This entry tracks the search for the pressure that brings the elastic constant C33 of TiAl3 (I4/mmm) to 221.7 GPa, within 2.0 GPa, using PET-OMAD-S calculations in UPET 0.3.1. Keep in mind that results exist only at 0, 1.5, 3 and 6 GPa.

The search begins at 0 GPa, with a result of 202.2 GPa. At the end of the range, the first run gave a value that is too low. That leaves settings on one side only. Next is 3 GPa, which gives 222.5 GPa.

That counts as a match for the target, and the search ends here after two runs. For exactly 221.7 GPa, interpolation between the runs suggests about 2.88 GPa.